We want the in-plane stress of MgZnSeS (R3m) to be 0.904 GPa, within 0.200 GPa. The question is which biaxial strain in the (10-10) plane gives this. Calculations with AM05 in SIESTA answer it. The runs can be done at -2, -1, +1 and +2 %. No other settings are possible.

The first run is at +2 %. It gives 1.780 GPa. We have a value that is too high. It is known that more stretching needs more tensile stress. This points to +1 % as the next setting. That run gives 0.888 GPa. The result lies within the tolerance. We are done after two runs.